**Locating a crystal of specified effective electron mass among crystals that contain aluminium**

Which of 9 crystals that contain aluminium has an effective electron mass of 0.118 mₑ, within 0.010 mₑ? The effective electron mass is calculated for one candidate at a time with LDA in VASP 6.6.1.

Earlier calculations give the minimum direct gap of every candidate, as set out in the following table.

```
candidate  structure  minimum direct gap (eV)
Al3BP4           R3m                    1.191
LaLuAl2O6     P4/mmm                    3.586
La2LuAlO6       C2/m                    3.896
AlGaIn2O6         R3                    2.530
Al6Sb5As        P3m1                    0.400
LaYAl2O6       P-3m1                    3.825
Al3Ga5N8        Pmm2                    2.226
Al2AsP           R3m                    2.119
Al4AsP3          R3m                    2.115
```

Within crystals that contain aluminium, earlier work shows that a larger effective electron mass is mostly found together with a larger minimum direct gap, and candidates are chosen accordingly.

Al2AsP is taken first. Its effective electron mass is 0.311 mₑ. The value lies above the target, so Al4AsP3, whose minimum direct gap of 2.115 eV is smaller, is calculated next, giving 0.315 mₑ. Against expectation, the result for Al4AsP3 is further off, and the minimum direct gap alone cannot be relied upon. With the result above the target, Al3BP4 follows, having a minimum direct gap of 1.191 eV, which is smaller. Its result is 0.351 mₑ. The result for Al3BP4 moved away from the target, against the rule of thumb, so the minimum direct gap evidently does not decide the matter alone. With the result above the target, Al6Sb5As follows, having a minimum direct gap of 0.400 eV, which is smaller. Its result is 0.119 mₑ. That result is within the tolerance, and this crystal is therefore the one sought.